Screening crystals that contain copper for a wanted value of degree of spin polarisation near the Fermi level

Problem: which of 11 crystals that contain copper has a degree of spin polarisation near the Fermi level of 64.2 %, within 1.0 %? I calculate the degree of spin polarisation near the Fermi level with SCAN in VASP 6.6.1, one candidate at a time. I took the crystal structures from earlier relaxations with PBEsol.

Below is the mean atomic mass of every candidate, known before the search.

```
candidate,structure,mean atomic mass (u)
Pr2CuO4,I4/mmm,58.48
Al2Co2CuPt,P-4m2,71.74
CoCu,P4/nmm,61.24
Sr2CuSbO6,Fm-3m,45.65
Co3Cu,P-3m1,60.09
Co2NiCu,R3m,60.03
La2CoCuSb4,P-4m2,110.92
CoNiCu2,P4mm,61.18
Co2Cu,I4/mcm,60.47
CoCu2Pt,P4mm,95.28
Co2CuAg,P2/m,72.32
```

In earlier results for crystals that contain copper, the degree of spin polarisation near the Fermi level is mostly lower when the mean atomic mass is higher. This tells me which candidate to try. I start with Co2CuAg, whose degree of spin polarisation near the Fermi level comes out as 49.6 %. To bring the value up I need a lower mean atomic mass, so I calculate Pr2CuO4 (58.48 u) and find 83.9 %. The straight line through the last two results crosses the target at a mean atomic mass of about 66.43 u. I therefore calculate CoCu (61.24 u), which gives 48.1 %. Too low. I move to a lower mean atomic mass and choose Co2NiCu (60.03 u), which gives 63.9 %. This is the crystal I was looking for, found after four runs.